# The pressure at which AgSbPCl (Amm2) reaches a given lattice parameter c

The runs below search for the pressure that gives AgSbPCl (Amm2) a lattice parameter c of 22.543 Å, allowing 0.030 Å either way. They were done with PBE+D3(BJ) in VASP. The settings covered by the runs are 0, 1.5, 3 and 4.5 GPa. No other settings can be checked with this data.

The first setting tried is 4.5 GPa, and the result is 21.858 Å.

Because pressure usually shortens the lattice parameters, a value that is too low tells us which side to search next. The next setting is 3 GPa, with a result of 22.050 Å.

The last two runs define a straight line that meets the target at about −0.9 GPa. The nearest setting available is 0 GPa, where the calculation gives 22.532 Å.

This meets the target of 22.543 Å within the tolerance. The search took three runs in total.